**Finding a crystal with a given net spin moment per atom among films with (11-20) faces**

Which of 10 films with (11-20) faces has a net spin moment per atom of 0.32 μB, within 0.02 μB? We calculated the net spin moment per atom with LDA in SIESTA, one candidate at a time. We took the structures from earlier relaxations with PBEsol. Earlier calculations give the density of states near the Fermi level of every candidate. These values are listed below.

```
candidate           crystal structure                    film  DOS within 0.2 eV of the Fermi level (states/eV per atom)
CrN(11-20)                   P6_3/mmc                   6.6 Å                                                      0.855
CoRh(11-20)                   WC type                   6.5 Å                                                      1.706
NiPt(11-20)                      R-3m                   5.4 Å                                                      1.889
NbVN2(11-20)                    P-6m2                   8.5 Å                                                      0.516
Zr3TiW2C6(11-20)                    –  9 Å, Ti at the surface                                                      0.380
Na2MnN2(11-20)                  P-3m1                   8.9 Å                                                      0.337
CoRu(11-20)                      R-3m                   9.0 Å                                                      1.641
Al3Co3Cu3Ir(11-20)                  –  8 Å, Co at the surface                                                      0.824
AlCo(11-20)                   WC type                   6.8 Å                                                      0.996
HfVN2(11-20)                    P-6m2                   3.6 Å                                                      0.596
```

We guided the choice by a trend seen in earlier results for films with (11-20) faces. Those with a higher density of states near the Fermi level mostly show a larger net spin moment per atom. The first calculation, for CoRh(11-20), gives 1.22 μB. The value is too high. The next candidate, Na2MnN2(11-20), has a lower density of states near the Fermi level of 0.337 states/eV per atom and gives 0.31 μB. This is the crystal that was sought.